We want the thickness of a film with (001) faces at which FeNi (Pmma) has a density of states near the Fermi level of 0.777 states/eV per atom, to within 0.006 states/eV per atom. To find it we run PBEsol in GPAW 26.7.0 at several settings. The setup allows runs at 4.3, 8.6, 12.9 and 17.2 Å and at nothing in between.

We start at 17.2 Å and get 0.817 states/eV per atom. The first run sat at one end of the available range and came out too high, so only settings on one side remain. The next run uses 12.9 Å and gives 0.802 states/eV per atom. Since the last step fell short, the next setting is 8.6 Å, beyond it. It yields 0.775 states/eV per atom. This is within the tolerance, and the search is complete after three runs.